We search for the biaxial strain in the (0001) plane at which the density of Ge2Sb2Te5 (P-3m1) equals 6.235 g/cm³ within 0.006 g/cm³, using rev-vdW-DF2 in VASP. Runs can only be done at -1, -0.5, 0, +0.5 and +1 %. Nothing in between is available.

We start at +1 % and obtain 6.223 g/cm³.

We know that stretching a crystal usually lowers its density. With the value so far too low, the next setting to try is +0.5 %. It gives 6.252 g/cm³.

No available setting meets the tolerance. The neighbours +0.5 % and +1 % bracket 6.235 g/cm³, and of these +1 % comes closest at 6.223 g/cm³. Linear interpolation puts the target near +0.79 %.